The search seeks, among 13 crystals that contain tin, one with an effective hole mass of 3.7 mₑ to within 0.1 mₑ, calculating each candidate in turn with r2SCAN in the unnamed code. From earlier calculations, the candidates have the following minimum direct gaps.

```
candidate   structure  minimum direct gap (eV)
In4SiSnO10       Amm2                      2.2
BeAg2SnSe4        I-4                      0.9
BaTi2SnO7        Imma                      1.7
MgSn3O4            Cm                      1.4
SnPI               Cm                      0.6
SiGeSnO6           P1                      3.8
Zr2SnPbO6        Pmm2                      2.0
Si4SnC5         I-4m2                      1.6
MgZn2Sn3O6       P3m1                      1.0
BaHfTiSnO6      F-43m                      2.9
HfSnS4             Cm                      1.0
Mg2GeSnS6          R3                      1.7
HfTiSiSnO8      I-4m2                      3.2
```

For crystals that contain tin, earlier results indicate that the effective hole mass mostly rises with the minimum direct gap: a larger minimum direct gap usually means a larger effective hole mass. This informs the selection.

1. The first calculation, of BeAg2SnSe4, yields 0.3 mₑ.
2. To raise the result, SiGeSnO6, with a larger minimum direct gap of 3.8 eV, is calculated next: 3.7 mₑ.

This meets the target of 3.7 mₑ within the tolerance, so the crystal is the one looked for.